Candidates for a given Fermi velocity among crystals of the Cu3Au type

Among 8 crystals of the Cu3Au type, a crystal with a Fermi velocity of 8.624 ×10⁵ m/s, within 0.200 ×10⁵ m/s, is sought. Candidates are calculated one after the other with PBE in SIESTA.

Below, the candidates are listed together with their volume per atom, known from earlier calculations.

```
candidate,volume per atom (Å³)
ScPt3,16.04
Au3Pt,17.57
Cu3Pt,12.90
Ru3W,14.42
Ag3Pt,17.23
MnPd3,15.06
NbIr3,15.03
InCd3,23.63
```

The selection is guided by a trend seen in earlier results for crystals of the Cu3Au type: where the volume per atom is larger, the Fermi velocity is mostly higher as well.

A first calculation was made for Cu3Pt, giving 5.544 ×10⁵ m/s.

The value is too low. The search moves to a larger volume per atom. For MnPd3, with 15.06 Å³, the result is 3.524 ×10⁵ m/s.

The result for MnPd3 moved away from the target, against the rule of thumb, so the volume per atom is evidently not all that counts. The search was continued. Since the result was too low, Ag3Pt was chosen next for its larger volume per atom of 17.23 Å³. A value of 8.711 ×10⁵ m/s was obtained.

This is the crystal that was looked for, and no further candidates are examined. In total, three runs were required.